Screening crystals that contain strontium by mean nearest-neighbour distance

This memo tracks a search through 11 crystals that contain strontium for a mean nearest-neighbour distance of 3.02 Å, within 0.04 Å. Each candidate is run separately with PBEsol in Quantum ESPRESSO.

For reference, the known values of mean atomic mass are:

| candidate | structure | mean atomic mass (u) |
|---|---|---|
| Sr3Fe2Br2O5 | I4/mmm | 51 |
| SrLiAlF6 | P312 | 26 |
| Sr2NiWO6 | I4/m | 51 |
| BaSrNiAsO6 | F-43m | 45 |
| SrMgHfTiO6 | Pmmm | 43 |
| SrCaPb2O6 | P4/mmm | 64 |
| SrSnO3 | cubic perovskite | 51 |
| Sr3CaAl6O13 | R3m | 29 |
| BaSr2S3 | P-3m1 | 68 |
| BaSrNb2O6 | P4/mmm | 51 |
| BaSrCd10 | P6/mmm | 112 |

For crystals that contain strontium, earlier results point to a trend: the mean atomic mass and the mean nearest-neighbour distance mostly rise together. So a higher mean atomic mass suggests a larger mean nearest-neighbour distance, and we pick accordingly.

1. Our first run is on SrLiAlF6, which gives 1.91 Å.
2. The result is below target, so a higher mean atomic mass is called for. BaSrCd10 has 112 u and comes out at 3.01 Å.

So this is the one, and the search ends here.